We look for a crystal among 8 crystals of space group Amm2 whose estimated Vickers hardness is 3.2 GPa, to within 0.1 GPa. Each candidate is calculated in turn with PBEsol, using Quantum ESPRESSO 7.5.

The following table lists the bulk modulus of each candidate, taken from earlier calculations.

```json
[
  {"candidate": "Ga2In2AsP3", "bulk modulus (GPa)": 71},
  {"candidate": "Al4As3P", "bulk modulus (GPa)": 75},
  {"candidate": "AlGaB2N4", "bulk modulus (GPa)": 266},
  {"candidate": "Al4P3N", "bulk modulus (GPa)": 98},
  {"candidate": "GaIn3P4", "bulk modulus (GPa)": 70},
  {"candidate": "GaIn3Sb4", "bulk modulus (GPa)": 44},
  {"candidate": "GaIn3Sb2P2", "bulk modulus (GPa)": 54},
  {"candidate": "Al4AsP3", "bulk modulus (GPa)": 83}
]
```

Earlier results for crystals of space group Amm2 show that those with a higher bulk modulus mostly have a higher estimated Vickers hardness. This guides the choice of the next candidate.

Starting with GaIn3Sb2P2, we obtain an estimated Vickers hardness of 4.0 GPa. This is too high, so a crystal with a lower bulk modulus is next: GaIn3Sb4, whose bulk modulus is 44 GPa. It gives 3.2 GPa. This crystal is the one sought, and the search ends with two runs in total.